For AlGa5As4P2 (R3), we seek the pressure at which the minimum direct gap comes to 1.337 eV within 0.010 eV, using r2SCAN calculations in GPAW. The crystal structures had been relaxed beforehand with PBEsol. Calculations are available only at 0, 2, 4 and 6 GPa, so the answer must be chosen from these settings.

The search begins at 4 GPa with a value of 1.540 eV. The value is too high so far, and the direction of change is not yet known, so 0 GPa is tried next. The result is 1.341 eV. This agrees with the target of 1.337 eV within the tolerance, so the search ends after two runs.